Choosing strain along [001] under uniaxial stress to set the uniaxial stress of CaS (rock salt)

The aim is to find the strain along [001] under uniaxial stress at which CaS (rock salt) has a uniaxial stress of 2.1 GPa, to within 0.3 GPa. I use PBEsol in Quantum ESPRESSO. The settings I can compute are limited to -2, -1, +1 and +2 %.

The first run, at -1 %, gives -1.4 GPa. The value so far is too low. Since more stretching needs more tensile stress, I moved to +2 %, which gives 2.3 GPa. That is within the tolerance, so the search ends here.